The question is which strain along [11-20] under uniaxial stress brings the transverse strain of WSeS (P-3m1) to −0.239 %, within 0.020 %. It is answered with GFN1-xTB in tblite. Values are available at -1.5, -0.75, +0.75 and +1.5 %. Other settings have no entries.

First run: at −0.75 %, 0.096 %. So far the result is too high. We know that a crystal that is stretched in one direction usually shrinks across it. This points to +1.5 %, which gives −0.232 %. This is close enough to −0.239 %. The search is complete.